Target: an electronic permittivity of 5.3, within 0.1, among 10 crystals of two elements. Candidates are calculated sequentially with PBE in the unnamed plane-wave code.

Values of minimum direct gap from earlier calculations are available for all candidates:

```
candidate	minimum direct gap (eV)
Li2Te (antifluorite)	3.1
CdF2 (P4_2/mnm)	2.9
RbAu (CsCl type)	1.8
KF (rock salt)	6.0
LiI (wurtzite)	4.4
GaN (wurtzite)	1.7
HfO2 (Pbca)	4.0
ZrO2 (P4_2/nmc)	4.1
SiO2 (P4_12_12)	5.5
CdF2 (fluorite)	3.5
```

The choice of candidate is guided by earlier results for crystals of two elements: in these, the minimum direct gap and electronic permittivity mostly move in opposite directions, so a larger minimum direct gap points to a lower electronic permittivity.

The first candidate is SiO2, with a calculated electronic permittivity of 2.2. Since the value is too low, CdF2 (P4_2/mnm) is tried next because of its smaller minimum direct gap of 2.9 eV. Its result is 2.6. The last result is short of the target, so the search moves to GaN, which has a smaller minimum direct gap (1.7 eV). It returns 6.0. From the last two results, a linear estimate places the target at about 1.9 eV in minimum direct gap. Among those left, RbAu is nearest, with 1.8 eV, and returns 5.3. This crystal meets the target of 5.3, which concludes the search after four runs.